We searched for the biaxial strain in the (010) plane that brings the mean nearest-neighbour distance of ZrCo5RuGe6 (Cmm2) to 2.401 Å within 0.005 Å, using PBEsol in VASP. We can run at -3, -1.5, 0, +1.5 and +3 % and at no other setting.

A first calculation at 0 % yields 2.429 Å.
So far the result is too high, and stretching a crystal usually moves its atoms apart. The search therefore moves to -3 %, with 2.369 Å.
A linear estimate from the last two runs puts the target at about -1.4 %, so we run the closest setting, -1.5 %, and get 2.399 Å.
This lies close enough to the target of 2.401 Å, and the search is complete after three runs.